At which strain along [0001] under uniaxial stress does the isotopically pure lattice thermal conductivity at 300 K of Al2O3 (R-3c) come to 28.71 W/(m K), within 0.30 W/(m K)? We answer this with PET-OMat-S runs in UPET. We can run the calculations only at -3, -2, -1 and 0 %.

First run at −1 %: 29.38 W/(m K). Too high so far, and the direction is unclear from a single run. We add a run at 0 %: 27.68 W/(m K). The available settings offer no match. −1 % and 0 % are neighbours whose results enclose 28.71 W/(m K), and both miss it by more than the tolerance. The nearest is −1 %, which gives 29.38 W/(m K), and a straight line between the results crosses the target near −0.6 %.